Finding the strain along [100] under uniaxial stress that gives Si9Ge (I-4m2) a chosen volume per atom

The task is to find the strain along [100] under uniaxial stress at which Si9Ge (I-4m2) has a volume per atom of 20.49 Å³, within 0.02 Å³, using PBEsol in VASP 6.6.1. The choice is limited to -1.6, -0.8, 0, +0.8 and +1.6 %, since runs are possible only there.

The first run, at 0 %, gives 20.30 Å³. +0.8 % comes next and gives 20.39 Å³. It was chosen because the value so far is too low and stretching a crystal usually gives it more volume. The last two runs, joined by a straight line, point to about +1.69 %. At +1.6 %, the nearest available setting, the value is 20.48 Å³. This meets the target of 20.49 Å³ within the tolerance after three runs.